This search finds the biaxial strain in the (0001) plane that gives Si3Ge (R3m) an in-plane stress of 4.067 GPa, within 0.400 GPa. Each run is an r2SCAN calculation in the unnamed plane-wave code. Only the settings -2, -1, +1 and +2 % can be computed.

A first calculation at -2 % returns -4.736 GPa. The value so far is too low. Since more stretching needs more tensile stress, the next run uses +1 %, which gives 2.126 GPa.

A straight line through the two latest results meets the target near +1.8 %, so the next run uses +2 % and gives 4.088 GPa. That result meets the target of 4.067 GPa within the tolerance. The search stops after three runs.